The search seeks, among 8 crystals of space group R32, one with a density of 6.45 g/cm³ to within 0.40 g/cm³, calculating each candidate in turn with GFN1-xTB in tblite. The mean atomic mass of each candidate is already known:

| candidate | mean atomic mass (u) |
|---|---|
| ScGa3O6 | 35.01 |
| AlGa3O6 | 33.21 |
| Ru11W | 107.97 |
| B3PN2 | 15.24 |
| TaRu11 | 107.73 |
| B5SbN6 | 21.65 |
| B6AsN5 | 17.48 |
| Ru11Mo | 100.64 |

Earlier results for crystals of space group R32 show that those with a higher mean atomic mass mostly have a higher density, which guides the choice of candidates. The first calculation, of B5SbN6, yields 3.51 g/cm³. To raise the result, AlGa3O6, with a higher mean atomic mass of 33.21 u, is calculated next: 5.35 g/cm³. A straight line through the last two results puts the target at a mean atomic mass of about 40.12 u. Of those left, ScGa3O6 comes nearest (35.01 u) and gives 5.74 g/cm³. Since the value is too low, Ru11Mo follows, with its higher mean atomic mass of 100.64 u. The result is 11.53 g/cm³. No untried candidate has a mean atomic mass between 35.01 u and 100.64 u, the interval in which the sought crystal is expected to lie according to the results so far and the rule guiding the search. The search therefore closed with ScGa3O6 as the closest case, at 5.74 g/cm³.